My question here is which of 9 crystals that contain oxygen reaches an effective electron mass of 0.176 mₑ, with a tolerance of 0.020 mₑ. I answered it by calculating candidates one after another with optB88-vdW in CP2K. From earlier calculations, the band gap of each candidate is already known. I list these values in the following table.

```
candidate  structure  band gap (eV)
Si2GeO6         C222            4.5
CaSnO2          P4mm            1.5
BaO2          I4/mmm            2.5
Ba2TiSnO6       Amm2            1.7
Si2SnO6         C222            3.3
K3NaTe2O8      P-3m1            2.3
SnO2           Fd-3m            1.3
GeSn3O8         P2/m            0.4
Ti3GeO8         P3m1            3.4
```

In earlier results for crystals that contain oxygen, the band gap and the effective electron mass have mostly risen together, a larger band gap going with a larger effective electron mass. I follow this trend in picking the next candidate. For Si2SnO6, the first candidate, I obtain 0.623 mₑ. Too high. The next choice is therefore CaSnO2, with a smaller band gap of 1.5 eV. Its result is 0.409 mₑ. As the value is too high, I went on to GeSn3O8, whose band gap of 0.4 eV is smaller. The calculation gives 0.138 mₑ. The result is below the target. Moving to a larger band gap, I took SnO2, at 1.3 eV, which gives 0.239 mₑ. In all, I made four runs in this search. On the evidence of those runs and of the rule by which candidates were chosen, the crystal I was seeking should have a band gap between 0.4 eV and 1.3 eV, but no candidate left untried lies in that interval. The closest value among my results was 0.138 mₑ, obtained for GeSn3O8.